# Finding a crystal with a given volume per atom among crystals that contain silicon

Which of 12 crystals that contain silicon has a volume per atom of 8.629 Å³, within 0.800 Å³? We answer this one candidate at a time. Each calculation uses rev-vdW-DF2 in Quantum ESPRESSO.

The following table shows the mean atomic mass for each candidate. These values are known in advance.

```
candidate	structure	mean atomic mass (u)
SiGe7C8	P3m1	39.5
SiC	NiAs type	20.0
CdSiF6	P4/mmm	31.8
SrAl2Si2	P-3m1	39.6
InSiTe3	P-31m	105.1
SiP	R-3m	29.5
SnGeSiC	R3m	57.9
SiSbTe2S	P1	87.4
Si3Ge2PbC2	P3m1	57.6
SiC	P6_3mc	20.0
SiPbC2	P-6m2	64.8
Si4Ge3Sn2C3	P3m1	50.3
```

For crystals that contain silicon, mean atomic masses and volumes per atom mostly rise together in earlier results. So a higher mean atomic mass points to a larger volume per atom. The choice follows this rule.

The first calculation is for CdSiF6. It yields 17.597 Å³. The result lies above the target. So we move to a lower mean atomic mass. SiC (NiAs type), with 20.0 u, gives 8.475 Å³. This crystal meets the target of 8.629 Å³. The search stops here.